The question is at what biaxial strain in the (100) plane the minimum direct gap of Mo4Te2SeS5 (Cm) equals 0.574 eV, give or take 0.020 eV. Each run is an SCAN calculation in VASP 6.6.1. Before the calculations, each structure was relaxed with rev-vdW-DF2. Only a fixed set of settings can be run here: -1.5, -0.75, 0, +0.75 and +1.5 %.

A first run at 0 % comes out at 0.733 eV. That is too high. One run alone does not tell which way to go, so the next is at +0.75 %. It gives 0.645 eV. The last two runs, joined by a straight line, point to about +1.36 %. So the next run is at +1.5 %, the nearest setting available, and it gives 0.562 eV. Good enough. The search is finished.